# Setting the electron affinity of MgZnO2 (Pmn2_1) through the choice of thickness of a film with (100) faces

We look for the thickness of a film with (100) faces that brings the electron affinity of MgZnO2 (Pmn2_1) to 3.569 eV, to within 0.010 eV, with PBEsol calculations run in GPAW. You can run the calculation at 4.9, 6.5, 8.2 and 9.8 Å, but at no other setting.

We start at 8.2 Å and obtain 3.607 eV. Too high. With a single point the direction is unknown, so we try 4.9 Å, which gives 3.449 eV. With the target bracketed by 4.9 Å and 8.2 Å, the next setting is 6.5 Å, which gives 3.565 eV. The result is close enough to 3.569 eV, and the search ends here.

Table of the runs described above, in the order made:

```json
[
  {"thickness (Å)": 8.2, "electron affinity (eV)": 3.607},
  {"thickness (Å)": 4.9, "electron affinity (eV)": 3.449},
  {"thickness (Å)": 6.5, "electron affinity (eV)": 3.565}
]
```